At what biaxial strain in the (0001) plane does the minimum direct gap of AlInO3 (R3c) come to 4.231 eV, give or take 0.020 eV? This search answers the question with HSE06@PBE calculations run in GPAW. The crystal structures used here had been relaxed beforehand with PBEsol. Runs are available at -2, -1, 0, +1 and +2 % and at no other settings.

The search opens with a run at +1 %, which gives 3.926 eV.

The result is lower than wanted. Which way to move is not yet known from one run, so the next calculation is at 0 %. It gives 4.037 eV.

The linear estimate from the last two runs is about −1.7 %. The nearest setting we can use is −2 %, and it gives 4.220 eV.

That is within the tolerance, and the search stops here, after three runs in total.

The following table gathers the runs described above, kept in the order in which they were done.

| strain (%) | minimum direct gap (eV) |
|---|---|
| 1 | 3.926 |
| 0 | 4.037 |
| −2 | 4.220 |